### Finding the biaxial strain in its plane that gives GeS (single layer) a chosen minimum optical phonon frequency

We want to find the biaxial strain in its plane at which GeS (single layer) has a minimum optical phonon frequency of 85.0 cm⁻¹, give or take 0.7 cm⁻¹. To do so, we run calculations with PBE in GPAW. The calculations can only be carried out at a fixed set of settings, namely -3, -1.5, 0, +1.5 and +3 %.

The search opens at +1.5 %, with a result of 89.0 cm⁻¹. That is too high, and a single run does not show which way to move, so a second run is made at +3 %. It gives 90.7 cm⁻¹. A straight line through the last two runs reaches the target at about −2.0 %. The nearest available setting is −1.5 %, which gives 83.2 cm⁻¹. A linear estimate from the last two runs puts the target near −0.4 %. The nearest setting we can use is 0 %, and it yields 86.5 cm⁻¹. The target of 85.0 cm⁻¹ lies between the results for −1.5 % and 0 %, two neighbouring settings, but neither of them comes within the tolerance. The closer of the two is 0 %, with 86.5 cm⁻¹. A straight line drawn between the two results would reach the target at about −0.7 %.

The table below lists every run described above, in the order in which it was carried out.

```
strain (%)  min. optical phonon at Γ (cm⁻¹)
1.5                                    89.0
3                                      90.7
−1.5                                   83.2
0                                      86.5
```